# Step by step: reaching a chosen mean nearest-neighbour distance in TiSi (Pnma) by changing the shear strain between [001] and [010]

Using HSE06 in the unnamed code, we calculate the mean nearest-neighbour distance of TiSi (Pnma) at several settings of the shear strain between [001] and [010], looking for the one that gives 2.4398 Å within 0.0020 Å. Runs are available at 0, +2.25, +4.5 and +6.75 % and at no other settings.

Starting at 0 %, the calculation returns 2.4663 Å. The value from the first run, made at the end of the range, is too high. The remaining settings all lie on one side, so +4.5 % comes next. It yields 2.4409 Å. That result is close enough to 2.4398 Å, and we can stop.